# Setting the formation energy of MgZn4O5 (Imm2) by variation of share of O replaced by S

Calculations (PBEsol, the unnamed code) are used to find at which share of O replaced by S the formation energy of MgZn4O5 (Imm2) equals −1.70 eV/atom, to within 0.04 eV/atom. Only the settings 0, 40, 60, 80 and 100 % are available for calculation.

Starting at 80 %, a value of −1.10 eV/atom is found. Above target. To learn the direction, 40 % is tried next: −1.35 eV/atom.

Right direction, too short a step. A run further on, at 0 %, gives −1.70 eV/atom. This meets the target of −1.70 eV/atom within the tolerance. No further runs were made.